This section searches 14 crystals that contain tellurium for a band gap of 1.605 eV, with a tolerance of 0.070 eV. The band gap is calculated for each candidate in turn, with r2SCAN in GPAW. The table below gives the mean atomic mass of every candidate, which is known in advance.

```
candidate            mean atomic mass (u)
ZrSnTeS3 (P2_1)                      72.3
Cu2HgSnTe4 (Ama2)                   119.6
BiTe (rock salt)                    168.3
Cd4TeSeS2 (P3m1)                     90.0
Pb8Te4Se3S (I4/mmm)                 152.3
Pb4Te2SeS (Pmm2)                    149.4
SnBiSbTe4 (I-4m2)                   137.1
Li2AlInTe4 (I-4)                     83.3
WSnTe4 (Imma)                       135.5
Zn3Te2S (P3m1)                       80.6
Ir3TeSe5 (Cm)                       122.1
SnPbTe2 (P4/mmm)                    145.3
SiGeSn2Te8 (Pmmm)                   113.2
Zn6Te5S (C2)                         88.5
```

The choice is guided by a trend seen in earlier results for crystals that contain tellurium: those with a higher mean atomic mass mostly show a smaller band gap.

First, SnBiSbTe4 is calculated. Its band gap is 0.000 eV.

That is too low, so a crystal with a lower mean atomic mass comes next: ZrSnTeS3, whose mean atomic mass is 72.3 u. It gives 1.603 eV.

This meets the target: ZrSnTeS3 gives 1.603 eV. In all, two runs were needed.